Setting the lattice parameter a of CdPbS2 (I4/mcm) through the choice of pressure

Task: find the pressure at which CdPbS2 (I4/mcm) has a lattice parameter a of 7.1203 Å ± 0.0100 Å, using SevenNet-0 in SevenNet 0.13.0. Calculations are limited to the settings 0, 1.5, 3, 4.5 and 6 GPa.

The first run, at 0 GPa, gives 7.3907 Å. So far the result is too high, and pressure usually shortens the lattice parameters. The search therefore moves to 1.5 GPa and obtains 7.3093 Å.

From a straight line through the last two points, the target lies at about 5.0 GPa. At 4.5 GPa, the nearest available setting, the run gives 7.1770 Å. A linear estimate based on the last two runs gives about 5.8 GPa. The closest setting available is 6 GPa, with 7.1223 Å. The result is close enough to 7.1203 Å, and the search ends here.